Question: which of 8 crystals of space group P2_1/m that contain oxygen reaches a volume per atom of 19.3 Å³, within 0.3 Å³? I answer it one calculation at a time, with PBE in VASP. The table gives the known mean atomic mass of every candidate.

| candidate | mean atomic mass (u) |
|---|---|
| Na2SrO2 | 33 |
| Al2O3 | 20 |
| ZrO3 | 35 |
| Sn2PbO3 | 82 |
| SnPbO2 | 89 |
| Al3BiO3 | 48 |
| SnO | 67 |
| RbHO | 34 |

Earlier results for crystals of space group P2_1/m that contain oxygen show that those with a higher mean atomic mass mostly have a larger volume per atom. I use this to choose candidates.

Starting with Na2SrO2: 15.6 Å³. Too low a result was obtained, and the next candidate, Al3BiO3, was picked for its higher mean atomic mass of 48 u. Its result is 17.9 Å³. That is below the target. Next is Sn2PbO3, with a higher mean atomic mass of 82 u. Result: 20.0 Å³. Linear estimate: the target lies near a mean atomic mass of 71 u. The closest remaining candidate is SnO (67 u), which gives 19.2 Å³. So this is the one, and I stop here.